### Search among crystals of three elements for a crystal with a given density

I want to find, among 9 crystals of three elements, one with a density of 8.21 g/cm³, within 0.20 g/cm³. I compute the candidates one after another with RPBE in the unnamed plane-wave code. I use the known mean atomic mass of each candidate, given in this table:

| candidate | structure | mean atomic mass (u) |
|---|---|---|
| HfMoN2 | P-6m2 | 76 |
| Ni2CuIr3 | P3m1 | 126 |
| TiMoN2 | P-6m2 | 43 |
| NbBC2 | P6_3mc | 32 |
| ZrMoN2 | P-6m2 | 54 |
| TiAlCu2 | P4/mmm | 50 |
| NbV2B3 | P-3m1 | 38 |
| Co4SiGe | P-6m2 | 56 |
| BaTiO3 | R3m | 47 |

Among crystals of three elements, a higher mean atomic mass has mostly gone with a higher density in earlier results. I let this guide my choice.

For the first candidate, ZrMoN2, the result is 7.98 g/cm³. The value is below the target. I move to Co4SiGe, whose mean atomic mass is higher (56 u), and obtain 8.19 g/cm³. With this crystal the target is met, and I end the search after two runs.